At what biaxial strain in the (10-10) plane does the strain normal to the plane of Al5InSb6 (P31m) come to −1.9 %, give or take 0.2 %? This search answers the question with MACE-MPA-0+D3(BJ) calculations run in MACE. Runs are available at -2.4, -1.2, +1.2 and +2.4 % and at no other settings.

The first run, at −1.2 %, gives 1.2 %.

The value obtained so far is too high. Since a crystal that is stretched in a plane usually gets thinner across it, the next run uses +1.2 %, which gives −1.0 %.

From the last two results, a linear estimate places the target at roughly +2.2 %. The run at +2.4 %, the nearest available setting, yields −2.0 %.

The result is close enough to the target of −1.9 %, and no further runs are needed.